# What biaxial strain in the (0001) plane brings NiS (NiAs type) to the wanted in-plane stress

We look for the biaxial strain in the (0001) plane that brings the in-plane stress of NiS (NiAs type) to -2.109 GPa, allowing a deviation of 0.400 GPa. Each run uses PET-OMat-S in UPET 0.3.1. Calculations can only be carried out at the following settings: -2.4, -1.2, +1.2 and +2.4 %.

We start at +2.4 %. The result is 4.251 GPa.

The value so far is too high. Since more stretching needs more tensile stress, the next setting to try is -1.2 %, which gives -1.871 GPa. No more runs are needed, since this result is within the tolerance of the target.